The question is which of 16 crystals that contain titanium has a formation energy of -0.57 eV/atom, within 0.10 eV/atom. The formation energy is calculated with PBE in VASP, one candidate at a time. For each candidate, the volume per atom is known from earlier work. The table lists them.

```
candidate,volume per atom (Å³)
Mg2ZrTiO6 (I4/m),11.6
BaSrHfTiO6 (Pmm2),13.7
LaLu2TiO6 (P3m1),13.0
TiIn (R-3m),20.1
ZrTiNb2N4 (C2/m),10.9
Ti11Cr2In3 (Pmm2),17.4
HfTiGe2 (Pmmn),17.6
Ti3WSi5Ge3 (P2),14.7
SrZrTiSnO6 (F-43m),13.3
Li2TiMoO6 (Pmm2),12.6
Ti2WMoCN (Pmm2),12.7
ZrTiSi2 (Pmmm),16.4
ZrTi3N4 (C2/m),10.3
Ti2NiIrSi2 (P2_1/m),14.0
Hf3TiN2 (Cc),14.7
TiTa2C3 (I4/mmm),10.9
```

For crystals that contain titanium, previous results suggest that the volume per atom and the formation energy tend to rise together. So a candidate with a larger volume per atom is likely to have a higher formation energy as well.

1. I started with Ti11Cr2In3, which gives 0.01 eV/atom.
2. The result is above the target, so I moved to a crystal with a smaller volume per atom, namely ZrTiSi2 (16.4 Å³). That gives -0.51 eV/atom.

So this crystal is the one, found after two runs.